### CsGeI3 (R3m): biaxial strain in the (11-20) plane required for a specified strain normal to the plane

The strain normal to the plane of CsGeI3 (R3m) depends on the biaxial strain in the (11-20) plane, and PBEsol runs in the unnamed plane-wave code are used to find where it reaches -0.63 %, within 0.07 %. The set of permitted settings is limited to -1, -0.5, +0.5 and +1 %.

The initial run is made at +0.5 % and gives -0.32 %. The result is too high, and because a crystal that is stretched in a plane usually gets thinner across it, the search moves to +1 %. This run gives -0.63 %. This is within the tolerance of the target, and the search ends after two runs.